Of 12 crystals of space group Cm, which reaches a maximum zone-centre phonon frequency without LO shift of 165 cm⁻¹ (tolerance 20 cm⁻¹)? Each candidate is calculated in turn with PBE in VASP 6.6.1.

The mean atomic mass is already known for each candidate:

\begin{tabular}{lr}
\hline
candidate & mean atomic mass (u) \\
\hline
AlBN2 & 16 \\
YAlIn2N4 & 50 \\
LiSbSe2 & 72 \\
Ga3SbAsP & 73 \\
CuAg2TeS3Br & 73 \\
AlGaIn2O6 & 42 \\
Sb4Te5Se & 120 \\
CuAg2TeS3I & 79 \\
Ca2Mg4Bi3As & 88 \\
LuScIn2N4 & 63 \\
MgZnCd2Te4 & 103 \\
CuAg2TeS3Cl & 67 \\
\hline
\end{tabular}

Among crystals of space group Cm, those with a higher mean atomic mass have mostly had a lower maximum zone-centre phonon frequency without LO shift in earlier results. The choice follows this trend.

Run 1: CuAg2TeS3Cl. Result 333 cm⁻¹. The result is too high. The next candidate is CuAg2TeS3I, with a higher mean atomic mass of 79 u. It gives 314 cm⁻¹. A higher mean atomic mass should lower the result. Candidate Ca2Mg4Bi3As (88 u) gives 273 cm⁻¹. Straight-line estimate: mean atomic mass 112 u. Next: Sb4Te5Se, at 120 u. Result 170 cm⁻¹. This crystal meets the target within tolerance, found after four runs. End of search.